We seek, among 9 crystals that contain molybdenum, a crystal with a Fermi velocity of 2.963 ×10⁵ m/s. A deviation of 0.200 ×10⁵ m/s is accepted. Each candidate is calculated separately with PBE, using FLEUR. The geometries were not relaxed with the same method. They had been relaxed with r2SCAN in advance.

The table gives the mean atomic mass of each candidate. These values are known in advance.

| candidate | mean atomic mass (u) |
|---|---|
| NbMo3 (R-3m) | 95.2 |
| TiMo3 (R-3m) | 83.9 |
| NaMoSO (R3m) | 41.7 |
| HfMoSi2 (Pmm2) | 82.7 |
| NbW2Mo (Pm) | 139.1 |
| TiMo (Cmme) | 71.9 |
| WMoN2 (Pmm2) | 77.0 |
| WMo (Cmme) | 139.9 |
| CuRuMo2 (P4mm) | 89.1 |

For crystals that contain molybdenum, earlier results indicate that the mean atomic mass and the Fermi velocity tend to rise together. This informs which candidate to try.

The first candidate is HfMoSi2. Its Fermi velocity comes out as 5.451 ×10⁵ m/s. This is too high. The next candidate should have a lower mean atomic mass. We take TiMo, with a mean atomic mass of 71.9 u. It gives 2.865 ×10⁵ m/s. This is the crystal we were looking for.